This section traces a search for the thickness of a film with (10-10) faces at which the ionisation energy of AlSb (wurtzite) equals 4.808 eV, within 0.010 eV, based on PBE calculations performed in VASP. It should be kept in mind that the calculations were restricted to 3.8, 7.6, 11.4 and 15.2 Å.

The first run, at 3.8 Å, gives 5.218 eV. With the extreme setting already giving too high a value, the search can only proceed in one direction. The next run therefore uses 7.6 Å, and the value it gives is 4.907 eV.

The direction was correct, though the step was not large enough. At 15.2 Å, further on, the value is 4.808 eV. That result is close enough to the target, so no further runs are needed. In total the search took three runs.